## Which strain along [100] under uniaxial stress gives VO2 (C2/m) the desired volume per atom

We ask at which strain along [100] under uniaxial stress the volume per atom of VO2 (C2/m) reaches 11.035 Å³, within 0.005 Å³. PBEsol calculations in VASP 6.6.1 answer this. Calculations are available only at -3, -2, -1 and 0 %.

Run one uses 0 % and gives 11.079 Å³.

The current result is too high. It is known that stretching a crystal usually gives it more volume. The search therefore moves to -1 %, which gives 11.032 Å³.

It matches the target of 11.035 Å³ within the tolerance. No further runs are needed.

An interpolation between the runs places exactly 11.035 Å³ at about -0.94 %.